### Finding a crystal with a given effective hole mass among crystals of space group Cm that contain sulfur

Which of 9 crystals of space group Cm that contain sulfur has an effective hole mass of 0.54 mₑ, within 0.02 mₑ? We calculate the effective hole mass with PBEsol in VASP, one candidate at a time. Earlier calculations give the band gap of each candidate, listed in the table below.

```
candidate    band gap (eV)
Mg2Zn2Te3S           1.058
Mg7ZnTeSeS6          1.502
Zn3SeS2              1.677
CaMnSeS              0.530
Zn4CdSeS4            1.517
Rb2KNaS6             1.298
Zn5HgTe5S            0.461
Cd6Te3SeS2           0.434
MgZnS2               2.722
```

For crystals of space group Cm that contain sulfur, a larger band gap mostly goes with a larger effective hole mass, according to earlier results. This helps us decide which candidate to try. Our first run is for CaMnSeS, which gives 0.50 mₑ. The result is below the target. We therefore pick a crystal with a larger band gap, Mg2Zn2Te3S (1.058 eV), and get 0.29 mₑ. Mg2Zn2Te3S does not follow the rule of thumb and moves us away from the target. The band gap is only a rough guide, so we carry on. We need a higher result, which points to a larger band gap. Mg7ZnTeSeS6, with 1.502 eV, gives 0.53 mₑ. That meets the target of 0.54 mₑ within the tolerance, so this is the crystal we wanted.